Setting the minimum direct gap of Mg4Zn3O7 (Cm) through the strain along [001] under uniaxial stress

You want to know what strain along [001] under uniaxial stress brings the minimum direct gap of Mg4Zn3O7 (Cm) to 2.44 eV, give or take 0.01 eV. I find out with PBEsol in VASP 6.6.1. The available runs cover -3, -1.5, 0, +1.5 and +3 %, with nothing in between.

At 0 %, the first run comes out at 2.52 eV. The value is too high. With only one run I cannot tell the direction, so I try -3 % next and get 2.64 eV. The linear estimate from the last two runs puts the target at about +2.0 %. At +1.5 %, the closest setting I can use, the value is 2.44 eV. That is within the tolerance, and the search stops here.